We sought the strain along [001] under uniaxial stress at which the volume per atom of BaSrZr2O6 (Imm2) reaches 15.014 Å³ within 0.020 Å³, using SevenNet-l3i5 calculations in SevenNet. Calculations are available only at the following settings: -1.2, 0, +1.2 and +2.4 %.

The first run, at 0 %, gives 14.888 Å³. Because stretching a crystal usually gives it more volume, a value that is too low indicates on which side the target lies. The next run was therefore made at +2.4 % and yielded 15.045 Å³. Because the target lies between the values at 0 % and +2.4 %, an intermediate setting, +1.2 %, was tried. It gives 14.964 Å³. Between the neighbouring settings +1.2 % and +2.4 %, the computed values enclose the target of 15.014 Å³, yet both lie outside the tolerance. The best available result is therefore that of +2.4 %, 15.045 Å³. On linear interpolation, the target would be reached at approximately +1.9 %.